### The thickness of a film with (11-20) faces needed for a chosen ionisation energy in KBrO3 (R3m)

Target: an ionisation energy of 6.47 eV for KBrO3 (R3m), with a tolerance of 0.01 eV. We vary the thickness of a film with (11-20) faces and calculate each case with PBEsol in the unnamed code. Only 8.9, 11.8, 14.8 and 17.8 Å are possible settings for a run here.

At 17.8 Å the result is 6.42 eV. The first run used a setting at the end of the range. Its result was too low. Only settings on one side remain. The next run uses 14.8 Å. It gives 6.47 eV. 6.47 eV at 14.8 Å is close enough to 6.47 eV, reached after two runs.